Biaxial strain in the (001) plane and the volume per atom of Ta7W (Im-3m)

Calculations with PBE in Quantum ESPRESSO 7.5 are used to find the biaxial strain in the (001) plane at which Ta7W (Im-3m) attains a volume per atom of 18.30 Å³, to within 0.03 Å³. Calculations are available only at the settings 0, +1.5, +3 and +4.5 %.

The first run, at 0 %, gives 17.90 Å³. It is known that stretching a crystal usually gives it more volume. As the result so far is too low, the search moves to +1.5 %, where the value is 18.12 Å³. The last two runs, joined by a straight line, point to roughly +2.7 %. At +3 %, the closest setting that can be used, the result is 18.30 Å³. This value lies within the tolerance of the target, so the search stops here.